Band gap across a set of crystals of space group Cm that contain oxygen

Among 12 crystals of space group Cm that contain oxygen, a crystal with a band gap within 0.100 eV of 3.190 eV is sought. Each candidate is calculated in turn with PBEsol, using the unnamed code. The table below lists the formation energy of each candidate from earlier calculations.

| candidate | formation energy (eV/atom) |
|---|---|
| La2TaSbO8 | −2.843 |
| ZrHf2Pb3O9 | −2.557 |
| MgZn3Cd2O6 | −1.479 |
| ScAlO3 | −3.224 |
| W3GeSn2O15 | −1.849 |
| Sc2GaInSiO8 | −2.553 |
| BaZr2PbO6 | −2.948 |
| ZrNb2Pb3O9 | −2.198 |
| Zn4Cd3SnO8 | −1.235 |
| Ba2Sr2CaO5 | −2.717 |
| Ti2NbWO8 | −2.680 |
| YAl2InO6 | −2.706 |

For crystals of space group Cm that contain oxygen, earlier results indicate that the band gap is mostly smaller where the formation energy is higher. The choice of candidates follows this.

1. We start with YAl2InO6, which gives 2.641 eV.
2. Being below the target, this calls for a lower formation energy. BaZr2PbO6, at −2.948 eV/atom, gives 3.432 eV.
3. A straight line through the last two results puts the target at a formation energy of about −2.874 eV/atom. Of the remaining candidates, La2TaSbO8 comes nearest (−2.843 eV/atom) and gives 3.150 eV.

The crystal matches the target value 3.190 eV within the tolerance, which ends the search.